### Matching a prescribed cohesive energy within crystals of three elements

This section identifies which of 12 crystals of three elements has a cohesive energy of 0.8 eV/atom, within 0.1 eV/atom. The cohesive energy is calculated for one candidate at a time with Hartree-Fock in VASP. The crystal structures were relaxed beforehand with HSE06+D3.

The table below lists the candidates together with their known mean atomic mass.

```
candidate      mean atomic mass (u)
AgCN (R3m)                       45
SiSeS (P2/m)                     46
PNF2 (Cmc2_1)                    21
AuCN (R3m)                       74
InBiTe3 (R3m)                   141
InBiS3 (R3m)                     84
TeCO (R3m)                       52
InBiSe3 (R3m)                   112
CuCN (P6mm)                      30
SeCO (R3m)                       36
CuCN (R3m)                       30
AuCN (P6mm)                      74
```

Among crystals of three elements, a higher mean atomic mass has in earlier results mostly gone together with a lower cohesive energy, and the selection follows this relation. PNF2 is taken first and gives 2.6 eV/atom. Since the result is too high, InBiS3 is chosen next for its higher mean atomic mass (84 u). Its calculation yields 1.4 eV/atom. A straight line through the last two results places the target at a mean atomic mass of about 115 u. Of the remaining candidates, InBiSe3 comes closest (112 u) and gives 1.2 eV/atom. This is too high, so a crystal with a higher mean atomic mass is taken next: InBiTe3, whose mean atomic mass is 141 u. It gives 0.8 eV/atom. This crystal thus meets the target of 0.8 eV/atom within the tolerance and ends the search after four runs.